## Determination of the strain along [0001] under uniaxial stress at which SrCd2As2 (P-3m1) attains a target volume per atom

The strain along [0001] under uniaxial stress at which the volume per atom of SrCd2As2 (P-3m1) reaches 26.151 Å³, within 0.020 Å³, was sought by calculations at the r2SCAN level with VASP. The accessible settings are restricted to -0.8, 0, +0.8 and +1.6 %, and no runs are possible at any other value.

The first run, at 0 %, gave 25.906 Å³. So far the result is too low. It is known that stretching a crystal usually gives it more volume. Accordingly, +1.6 % is chosen as the next setting, and 26.150 Å³ is obtained. The tolerance is met, and the search is concluded with two runs in total.